Here we're looking for the pressure that gives Ba2LaTaO6 (R-3) a band gap of 4.24 eV, within 0.01 eV. The calculations are done with r2SCAN in GPAW 26.7.0. The geometries come from an earlier relaxation with PBE. The runs are limited to 0, 4, 8 and 16 GPa, with nothing in between.

The first run, at 0 GPa, gives 4.14 eV.

Too low on the first try, and that was at the end of the range, so there is nothing further in that direction. We go to 4 GPa, which comes out at 4.19 eV.

From a straight line through the last two runs, the target should be around 8.0 GPa. We run at 8 GPa, the nearest available setting, and get 4.22 eV.

Right direction, not enough. Next we try 16 GPa, further along, and get 4.24 eV.

This result meets the target within the tolerance, and with four runs made, we're finished.